Here the question is which of 11 crystals of space group R-3 reaches a formation energy of -1.68 eV/atom within 0.06 eV/atom, answered by calculating one candidate at a time with PBE in VASP. Earlier calculations provide the volume per atom of each candidate, as given in the table below.

```
candidate  volume per atom (Å³)
Li8NbO6                    8.84
Ca6NiAu7                  23.02
LiSbO3                    11.86
AgBiO3                    15.32
AgMo6S8                   18.47
CrFeO3                    10.02
SmFe6S8                   15.69
PdPt3Bi8                  26.59
GaInSe3                   24.51
K2SnH6O6                  10.99
Ca2LaIrO6                 14.43
```

Since, for crystals of space group R-3, a larger volume per atom has mostly been found together with a higher formation energy, this trend served as a guide for the choice.

1. First in line is AgMo6S8, yielding -0.65 eV/atom.
2. As the value is above the target, CrFeO3 is chosen next for its smaller volume per atom of 10.02 Å³, and it gives -1.64 eV/atom.

Hence this crystal is the one being looked for, and no further candidates need to be examined.